**Matching a target elastic constant C11 within crystals that contain indium**

14 crystals that contain indium are candidates. Target elastic constant C11: 54.76 GPa, within 10.00 GPa. Each is calculated in turn with PBEsol in VASP 6.6.1.

From earlier calculations, the candidates have the following formation energies.

| candidate | structure | formation energy (eV/atom) |
|---|---|---|
| In4Sb3P | P-43m | -0.0760 |
| Cs2InAgCl6 | Fm-3m | -1.4403 |
| AlIn2Sb3 | I-4m2 | -0.0774 |
| Al3InP4 | P-43m | -0.4735 |
| Ti2InN3 | P-3m1 | -1.1222 |
| LuZnInNi | F-43m | -0.3723 |
| In2O3 | R-3c | -1.6615 |
| AlGa2InAs4 | I-42m | -0.3049 |
| InAu2Pd | I-4m2 | -0.2842 |
| LuScInN3 | I4mm | -1.2590 |
| InGe | CsCl type | 0.1952 |
| In2Rh | I4/mcm | -0.3448 |
| InAuSb2 | P-4m2 | 0.0844 |
| InAu2 | I4/mcm | -0.1280 |

Earlier results for crystals that contain indium show that those with a higher formation energy mostly have a lower elastic constant C11. This guides the choice.

Start with InAu2Pd. Its elastic constant C11 is 176.75 GPa. To bring the result down, InAuSb2 was tried, having a higher formation energy of 0.0844 eV/atom. It gives 70.15 GPa. Linear estimate from the last two results: formation energy about 0.1376 eV/atom. Closest remaining is InGe, at 0.1952 eV/atom, giving 52.00 GPa. It is within tolerance, so this is the crystal sought.